Runs with HSE06 in VASP 6.6.1 are used to pin down the strain along [11-20] under uniaxial stress at which the minimum direct gap of Mg3Sb2 (P-3m1) equals 1.79 eV, to within 0.01 eV. These runs used structures relaxed previously with r2SCAN. Only -2, -1, 0, +1 and +2 % are on offer as run settings.

A first calculation at +1 % comes out at 1.76 eV. As the value is too low and a single run gives no direction, the next run is at +2 %. It comes out at 1.72 eV. By a linear estimate the target sits at about +0.2 %, so the next run is at the nearest available setting, 0 %. Result: 1.80 eV. That is within the tolerance of the target, so the search stops here after three runs.